This part looks for a crystal among 14 crystals that contain hafnium whose formation energy is -0.56 eV/atom, with a tolerance of 0.10 eV/atom. Candidates are calculated one after the other with PBEsol, using GPAW 26.7.0. For every candidate, the mean atomic mass is already available, as shown below.

| candidate | structure | mean atomic mass (u) |
|---|---|---|
| K2HfF6 | C2/c | 41.2 |
| Hf3TiSi4 | Cmmm | 87.0 |
| ZrHf2TiN4 | I-4m2 | 69.0 |
| Zr2HfTiO8 | I-42m | 44.7 |
| BaHfIr6Si4 | P6/mmm | 131.8 |
| HfMn6Ge6 | P6/mmm | 72.6 |
| HfTi2N3 | P-3m1 | 52.7 |
| Zr2Hf2CN3 | P-3m1 | 74.2 |
| BaSr2Hf3O9 | P4/mmm | 66.1 |
| HfNb7N8 | P2/m | 58.8 |
| HfTa2 | cubic Laves | 180.1 |
| Hf2TiVMo8 | P-4m2 | 101.9 |
| Hf2NbN3 | Immm | 82.0 |
| ZrHfSn2O6 | R3m | 60.3 |

Earlier results for crystals that contain hafnium show that those with a higher mean atomic mass mostly also have a higher formation energy. This was used to guide the choice of candidates.

1. The search starts with Zr2Hf2CN3, which gives -1.62 eV/atom.
2. Since the result is below the target, a crystal with a higher mean atomic mass is chosen next. This is Hf2TiVMo8, whose mean atomic mass is 101.9 u, and it gives 0.01 eV/atom.
3. A linear estimate points to a mean atomic mass of about 92.2 u. Among the remaining crystals, Hf3TiSi4 is closest (87.0 u). For it, -0.56 eV/atom is found.

Since this lies within the tolerance, this crystal is the one being searched for.